What we set out to find was the pressure that brought the Poisson's ratio of ZnTe (zinc blende) to 0.348 within 0.003, using PBEsol calculations in VASP. Only the settings 0, 1.5, 3 and 4.5 GPa are admissible for the calculations.

The first run, at 0 GPa, gave 0.294.

That first run, at the outermost setting, gave a value that was too low. Nothing lay past it, so we went the other way to 1.5 GPa, and the result was 0.313.

From the last two runs, a linear estimate gave about 4.3 GPa. We could not run exactly there, so we took 4.5 GPa and got 0.346.

That met the target. At 4.5 GPa we had 0.346, close enough to 0.348, after three runs.